The task is to find the pressure at which ZnCdTe2 (P3m1) has a mean nearest-neighbour distance of 2.669 Å. A result within 0.005 Å counts. We use PBEsol in VASP 6.6.1. We can only run the calculation at a fixed set of settings. These are 0, 1.5, 3 and 6 GPa.

First try: 0 GPa. This gives 2.679 Å. So far the value is too high. Since pressure usually brings the atoms closer together, the search moves to 3 GPa. That run gives 2.630 Å. We have the target trapped between 0 GPa and 3 GPa. The next run goes in the middle ground, at 1.5 GPa. It returns 2.653 Å. No setting reaches the target. The target of 2.669 Å lies between the results for 0 GPa and 1.5 GPa, which are neighbours, but neither is within the tolerance. The closest is 0 GPa, with 2.679 Å. A straight line between the two results reaches the target at about 0.6 GPa.